The aim is to find which of 11 crystals that contain tantalum has an elastic constant C44 of 171 GPa, within 4 GPa, calculating one candidate at a time with PET-OMat-S in UPET 0.3.1. From earlier calculations, formation energy is already known for each candidate:

| candidate | structure | formation energy (eV/atom) |
|---|---|---|
| TaNbW2 | F-43m | −0.051 |
| ZrTaGe2 | R-3m | −0.349 |
| Ta2Nb3C5 | P-6m2 | −0.178 |
| YTa3Mn3Ge6 | P6mm | −0.282 |
| TaNbCo4 | R-3m | −0.189 |
| TaSiC | P3_212 | 0.446 |
| ZrHfTaN3 | P3m1 | −1.529 |
| ZrTaAlC | P6_3mc | −0.645 |
| Ti3Ta3Si2C4 | P3m1 | −0.764 |
| TaCrN2 | P4/mmm | −0.735 |
| TiTaWC3 | I4mm | −0.489 |

Guiding the choice is a rule from earlier results for crystals that contain tantalum: as formation energy rises, elastic constant C44 mostly falls.

For the first candidate, TaSiC, the elastic constant C44 comes out at 96 GPa. Too low. Next is TiTaWC3, whose formation energy of −0.489 eV/atom is lower, with a result of 144 GPa. Since the result is too low, TaCrN2 is chosen next for its lower formation energy of −0.735 eV/atom, and it gives 51 GPa. That is further from the target than before, so the formation energy of TaCrN2 did not predict it well. The search continues. Since the result is too low, ZrHfTaN3 is chosen next for its lower formation energy of −1.529 eV/atom, and it gives 171 GPa. Here the result is within the tolerance around the target 171 GPa, so this is the crystal sought.